Target: an ionisation energy of 8.8 eV, within 0.1 eV. Candidates: 10 films with (100) faces. Method: HSE06@PBE in GPAW 26.7.0, one candidate per run. We used structures relaxed with PBEsol. Known values of band gap from earlier calculations:

```
candidate      crystal structure                     film  band gap (eV)
LiBiTeSe(100)             Pmn2_1                    6.7 Å           1.07
HfSiO4(100)               P4/nbm                    5.0 Å           6.34
CsHF2(100)                I4/mcm                    6.1 Å           8.39
NaHS(100)                      –  11 Å, Na at the surface           4.10
Ga3As2P(100)              Pmn2_1                    7.9 Å           1.73
Al2InAs3(100)              I-4m2                    6.2 Å           0.79
SrZnNF(100)               P4/nmm                    7.3 Å           2.10
SrCa2F6(100)              I4/mmm                    3.9 Å           7.94
NaGeNO(100)               Pca2_1                   14.0 Å           3.70
TeSe5(100)                    C2                   10.5 Å           1.32
```

For films with (100) faces, band gap and ionisation energy mostly rise together in earlier results. A larger band gap therefore suggests a higher ionisation energy.

We start with SrZnNF(100). It gives 5.4 eV. Since the value is too low, we try CsHF2(100). Its band gap of 8.39 eV is larger. The result is 9.4 eV. By a straight line through the last two points, the target lies near a band gap of 7.45 eV. We take SrCa2F6(100), with 7.94 eV, and obtain 9.0 eV. Since the value is too high, we try HfSiO4(100). Its band gap of 6.34 eV is smaller. The result is 8.8 eV. This crystal matches the target of 8.8 eV. No further candidates are needed.